## Setting the density of V2CN (P4/mmm): a search over biaxial strain in the (110) plane

Target: a density of 6.140 g/cm³ for V2CN (P4/mmm), within 0.010 g/cm³. Variable: biaxial strain in the (110) plane. Method: PBE+D2 in Quantum ESPRESSO. The available settings are limited to -2.4, -1.6, -0.8 and 0 %.

Starting at 0 %, the calculation gives 6.063 g/cm³.

The last result was too low. Given that stretching a crystal usually lowers its density, −0.8 % is chosen next. It yields 6.140 g/cm³.

The result lies within tolerance. Total: two runs.